# The thickness of a film with (001) faces at which HfMoSi (Pnma) attains a chosen density of states near the Fermi level

Here the question is at which thickness of a film with (001) faces the density of states near the Fermi level of HfMoSi (Pnma) comes to 0.60 states/eV per atom (within 0.02 states/eV per atom). Calculations with PBEsol in SIESTA 5.4.2 provide the answer. Runs are available at 4.1, 8.1, 12.2 and 16.3 Å and at no other settings.

At 12.2 Å, the starting point, the result is 0.53 states/eV per atom. This is too low. We needed a second point to see which direction helps and chose 8.1 Å, which gives 0.61 states/eV per atom. The run at 8.1 Å gives 0.61 states/eV per atom, which meets the target, so we stop here after two runs.